Calculations with PBEsol in VASP are used to find the pressure at which Ni2SiGe (Heusler) attains a mean nearest-neighbour distance of 2.49 Å, to within 0.01 Å. Runs can be carried out at 0, 4, 8 and 12 GPa, and at no other setting.

The search begins at 12 GPa, where the result is 2.44 Å. It is known that pressure usually brings the atoms closer together. As the result so far is too low, the search moves to 8 GPa, where the value is 2.45 Å. The value moved toward the target without reaching it, and the search continues further at 4 GPa, which gives 2.47 Å. A linear estimate from the last two results places the target near 0.0 GPa. The closest setting available, 0 GPa, yields 2.49 Å. This value lies within the tolerance of the target, so the search stops here.

The runs are summarized below in the sequence in which they were made.

| pressure (GPa) | mean nearest-neighbour distance (Å) |
|---|---|
| 12 | 2.44 |
| 8 | 2.45 |
| 4 | 2.47 |
| 0 | 2.49 |